Our search covers 14 crystals of space group Cm that contain oxygen. The target is a minimum direct gap of 0.5 eV with a tolerance of 0.1 eV. Each step is one calculation with r2SCAN in GPAW 26.7.0.

Earlier calculations provide a useful starting point. The table lists the formation energy of every candidate.

```
candidate       formation energy (eV/atom)
Zr3Hf3N4O6                         −2.9453
Mg3Sc2Al3InO12                     −3.1167
ScAl2InO6                          −2.9218
Ti2SnPb3O9                         −2.2023
Sc2SiGeO7                          −3.0703
Ta3SbN4O4                          −1.6900
Sc2TiGeO7                          −3.1574
MgHg7O8                            −0.5933
CaVAsO6                            −2.2617
MgZn3O4                            −1.9399
BaZr2PbO6                          −3.1501
VZnAsO6                            −1.7770
LaY5Al2O12                         −3.7175
Ta2Nb4O15                          −2.9296
```

In earlier results for crystals of space group Cm that contain oxygen, crystals with a higher formation energy mostly show a smaller minimum direct gap. The choice of candidate follows this trend.

1. The first candidate is Ti2SnPb3O9, which gives 3.0 eV.
2. The value is above the target. We therefore choose Ta3SbN4O4, which has a higher formation energy of −1.6900 eV/atom, and obtain 2.9 eV.
3. Too high. To bring the value down, we move to a higher formation energy. The next candidate is MgHg7O8 with −0.5933 eV/atom, and it gives 0.5 eV.

We are now within the tolerance, so this is the crystal the search was meant to find.